Matching a desired density within crystals that contain lithium

This study searches 11 crystals that contain lithium for a density of 5.690 g/cm³ within 0.060 g/cm³. Each candidate is evaluated in turn with PBE+U as implemented in the unnamed code. Known values of the mean atomic mass for all candidates are summarised as follows.

```
candidate   structure  mean atomic mass (u)
Li2TiWO6         P4/m                 34.16
Li2WPbO6         P4/m                 50.09
LiLaZrTiO6       P2/m                 38.09
Li2ZrWO6         P4/m                 38.49
Li2O            Pn-3m                  9.96
Li2ZnSeO       P4/mmm                 34.85
LiInO2           R-3m                 38.44
Li3In2CoO6       C2/m                 33.78
Li2WGeO6         P4/m                 36.63
LiCoO2           R-3m                 24.47
Li3InCo2O6       C2/m                 29.12
```

Among crystals that contain lithium, previous calculations show that a higher mean atomic mass generally accompanies a higher density. The selection is informed by this correlation.

The initial calculation, for Li2WPbO6, returns a density of 6.732 g/cm³. As this exceeds the target, a crystal with a lower mean atomic mass is chosen next: LiInO2, with 38.44 u, which gives 5.649 g/cm³. As this matches the target within the tolerance, the crystal sought has been found and the search terminates.